Find which of 11 crystals of space group Pmm2 has a maximum zone-centre phonon frequency without LO shift within 8 cm⁻¹ of 253 cm⁻¹. Each candidate is calculated in turn, using PET-OMAD-S in UPET.

From earlier calculations, the mean nearest-neighbour distances of the candidates are as follows.

\begin{tabular}{lr}
\hline
candidate & mean nearest-neighbour distance (Å) \\
\hline
Al3Ag3AuSb & 2.692 \\
Al8CuRuMo2 & 2.557 \\
ZrTa3Si4 & 2.639 \\
WMoSiC & 2.275 \\
CdHgTeS & 2.622 \\
Ti3NbSi2Ge2 & 2.658 \\
Lu2In3Sn3 & 3.168 \\
Cd2Hg2Te2SeS & 2.651 \\
Cd3BiP & 2.715 \\
TaSi5Ge6 & 2.409 \\
ZrHf2TiSi4 & 2.670 \\
\hline
\end{tabular}

We are guided by earlier results for crystals of space group Pmm2: where the mean nearest-neighbour distance is larger, the maximum zone-centre phonon frequency without LO shift is mostly lower.

First, Al8CuRuMo2: 429 cm⁻¹.

Too high. We therefore take Cd3BiP, whose mean nearest-neighbour distance is larger (2.715 Å), and obtain 227 cm⁻¹.

The linear estimate for the mean nearest-neighbour distance is about 2.695 Å. The nearest candidate left is Al3Ag3AuSb (2.692 Å), giving 253 cm⁻¹.

We have found the crystal matching 253 cm⁻¹, after three runs.